Calculations with PBE in GPAW 26.7.0 were used to determine at which pressure the band gap of SrS (rock salt) came to 2.34 eV, within 0.01 eV. Runs could be performed only at 0, 2, 4, 6 and 8 GPa.

Starting at 0 GPa, the first result was 2.55 eV. Since the first run was at the limit of the range and gave too high a value, every remaining candidate lay on one side of it. The following run used 2 GPa and returned 2.48 eV. Drawing a straight line through the last two results placed the target near 6.0 GPa. The closest setting available was 6 GPa, and it gave 2.34 eV. Since this fell within the tolerance, the search stopped after three runs.